Target for this search: an electron affinity of 4.4 eV, within 0.1 eV, among 9 films with (110) faces. The candidates are calculated one by one with LDA in GPAW 26.7.0.

Earlier calculations provide the band gap for every candidate, as given in the following table.

| candidate | crystal structure | film | band gap (eV) |
|---|---|---|---|
| SiO2(110) | I-4 | 6.2 Å | 3.5 |
| B5As2P3(110) | – | 8 Å, As at the surface | 0.3 |
| ZnGeAs2(110) | – | 8 Å, As at the surface | 0.3 |
| AgGaS2(110) | I-42d | 5.9 Å | 1.6 |
| AlP(110) | zinc blende | 5.8 Å | 0.3 |
| AlAgTe2(110) | I-42d | 13.2 Å | 1.4 |
| KNaH2(110) | P4/mmm | 12.8 Å | 2.4 |
| In5Sb3As2(110) | – | 11 Å, As at the surface | 0.4 |
| BaS(110) | rock salt | 8.9 Å | 1.9 |

Previous results for films with (110) faces point to an opposing tendency, namely that a larger band gap mostly accompanies a smaller electron affinity. This informs the choice. Starting with BaS(110), the result was 2.1 eV. Too low. Following the rule of thumb, ZnGeAs2(110) was chosen next for its smaller band gap of 0.3 eV, and it gave 4.8 eV. The straight line through the two latest results met the target at a band gap of about 0.5 eV, and In5Sb3As2(110), at 0.4 eV, was the nearest candidate left. It gave 4.4 eV. This identifies the crystal in question, and no further candidates were examined.